# Tuning the density of GaAs (wurtzite) by strain along [0001] under uniaxial stress

To determine the strain along [0001] under uniaxial stress that gives GaAs (wurtzite) a density of 5.11 g/cm³ (within 0.01 g/cm³), I performed calculations with MS2 in GPAW. The available data are limited to the settings 0, +1.2, +2.4 and +3.6 %.

A first calculation at +2.4 % yields 5.15 g/cm³. The search has so far produced a value that is too high. As stretching a crystal usually lowers its density, the setting to try next is +3.6 %. Its result is 5.10 g/cm³. This meets the target of 5.11 g/cm³ within the tolerance, which concludes the search. If I interpolate between the runs, the value 5.11 g/cm³ itself corresponds to about +3.36 %.